**Finding the pressure at which CoCuAg (Imm2) reaches a target lattice parameter b**

We look for the pressure at which CoCuAg (Imm2) has a lattice parameter b of 3.5678 Å. A difference of 0.0020 Å is allowed. The runs use PBEsol in VASP 6.6.1. The choice is limited to 0, 1.5, 3 and 6 GPa. A run at a setting in between is not possible.

The first run, at 0 GPa, gives 3.5831 Å. From physics we know that pressure usually shortens the lattice parameters. The current value is too high, so we move to 1.5 GPa. The result is 3.5760 Å. The linear estimate from the last two runs is about 3.2 GPa. The closest setting we can use is 3 GPa. There the result is 3.5678 Å. That is within the tolerance, so the search stops here.